Tuning the mean nearest-neighbour distance of ZrHfTiGeO8 (I-4) by biaxial strain in the (001) plane

We want the biaxial strain in the (001) plane at which ZrHfTiGeO8 (I-4) has a mean nearest-neighbour distance of 1.882 Å, with a tolerance of 0.001 Å. Each run is an r2SCAN calculation in VASP 6.6.1. Runs can be done at 0, +0.8, +1.6 and +2.4 %, and at no other setting.

At 0 %, the first run gives 1.867 Å.

The next run uses +0.8 % and gives 1.875 Å. This choice follows from two facts: the value so far is too low, and stretching a crystal usually moves its atoms apart.

The linear estimate from the last two runs is about +1.50 %. At +1.6 %, the nearest available setting, the result is 1.882 Å.

This result is within the tolerance, and the search ends after three runs.